Finding the biaxial strain in the (001) plane that gives Si2GeN4 (P2_1/m) a target minimum direct gap

At which biaxial strain in the (001) plane does the minimum direct gap of Si2GeN4 (P2_1/m) come to 3.702 eV, within 0.010 eV? To answer this, PBE calculations are run in GPAW 26.7.0 at several settings. No run can be made at settings other than -1.6, -0.8, 0, +0.8 and +1.6 %.

The first run, at 0 %, gives 3.656 eV.

This is below the target, and a single run does not show which way to move, so a second run is made at -0.8 %. It gives 3.699 eV. That is close enough to the target of 3.702 eV, and the search stops after two runs.